Target: a minimum direct gap of 1.046 eV, tolerance 0.070 eV, among 10 crystals of space group Pnnm. The calculations use HSE06 in VASP and treat one candidate at a time. Structure relaxation precedes these calculations and uses r2SCAN.

The following list shows the mean atomic mass, known for all candidates.

```
candidate  mean atomic mass (u)
GaSe                         74
AlSe                         53
FeS2                         40
InSe                         97
FeTe2                       104
OsP2                         84
InS                          73
FeSe2                        71
SiC                          20
RuSb2                       115
```

In crystals of space group Pnnm, a higher mean atomic mass usually comes with a smaller minimum direct gap, according to earlier results. The search relies on this.

The first candidate is OsP2, with a minimum direct gap of 1.884 eV.

Since the value is too high, we choose RuSb2, whose mean atomic mass is higher at 115 u. Its result is 0.960 eV.

A linear estimate points to a mean atomic mass of roughly 112 u. The closest remaining candidate is FeTe2, with 104 u. It yields 1.440 eV.

After three runs, no candidate remains in the expected range. Judging by the results and the rule behind the search, the wanted crystal should have a mean atomic mass between 104 u and 115 u. No untried crystal lies there. The closest result comes from RuSb2, with 0.960 eV.